Sought is the one among 12 crystals that contain ruthenium whose transverse speed of sound equals 2.786 km/s within 0.040 km/s. Each candidate is calculated in turn with PET-OMat-S using UPET 0.3.1.

For each candidate, earlier calculations provide the volume per atom:

```
candidate             volume per atom (Å³)
Co2NiRuSi8 (R3m)                    13.529
CoNi2RuSi8 (Cmmm)                   13.664
Al4NiPtRu2 (R-3m)                   13.342
NiRuGe2 (Pmn2_1)                    14.459
TiTaCoRu (Pmmm)                     14.757
Al6Cu3PtRu2 (P4/mmm)                13.644
RuMoN2 (R-3m)                        9.825
Al8Ni5Cu2Ru (Cmmm)                  12.502
TaAlNiRu (P4mm)                     14.227
Pd2RuBi3 (R-3c)                     22.421
Ti2Al2Ni2CuRu (P4mm)                13.499
HfPdRuSi2 (I-4m2)                   15.570
```

Since earlier results for crystals that contain ruthenium show a lower transverse speed of sound mostly where the volume per atom is larger, the candidates are chosen with this in mind.

The first candidate is CoNi2RuSi8, with a transverse speed of sound of 2.918 km/s. Too high. Moving to a larger volume per atom, the next choice is NiRuGe2 (14.459 Å³), which yields 2.802 km/s. This is the crystal that was looked for, and the search ends here.